Finding the thickness of a film with (100) faces that gives WMo (Cmmm) its target mean nearest-neighbour distance

We look for the thickness of a film with (100) faces that gives WMo (Cmmm) a mean nearest-neighbour distance of 2.700 Å, to within 0.002 Å, using MACE-MPA-0 in MACE 0.3.16. The setup allows runs at 6.3, 7.9, 9.5 and 11.1 Å and at no other settings.

We start at 7.9 Å and get 2.679 Å. Below target, direction unknown. Second run at 9.5 Å: 2.687 Å. The last step goes the right way but not far enough. We move on to 11.1 Å and get 2.699 Å. That is within the tolerance. The search takes three runs in total.